## Tuning the pressure to reach a chosen lattice parameter a in K2CuBiBr6 (Fm-3m)

Here is the question. At which pressure does the lattice parameter a of K2CuBiBr6 (Fm-3m) reach 11.0443 Å, within 0.0200 Å? We answer it with RPBE calculations in SIESTA. Nothing between the listed points is computed. The available settings are 0, 1, 2 and 4 GPa.

First try: 4 GPa. That gives 10.7435 Å. The value came out too low. What we know is that pressure usually shortens the lattice parameters. So 2 GPa is the sensible next step. It gives 10.9300 Å. From a straight line through the last two runs, the target sits at roughly 0.8 GPa. Running at 1 GPa, the closest option, gives 11.0454 Å. That is close enough to the target. The search took three runs.